Which strain along [001] under uniaxial stress brings the volume per atom of Lu2S3 (Pnma) to 19.737 Å³, give or take 0.020 Å³? The answer comes from PBEsol calculations in GPAW. At present, the runs are limited to -2, -1, 0, +1 and +2 %.

First, at -2 %: 19.397 Å³. The value so far is too low. Since stretching a crystal usually gives it more volume, the next run uses -1 %, which gives 19.481 Å³. Following a straight line through the last two points, the target should be reached near +2.0 %. At +2 %, the closest available setting, the result is 19.746 Å³. This is within the tolerance, so the search ends here.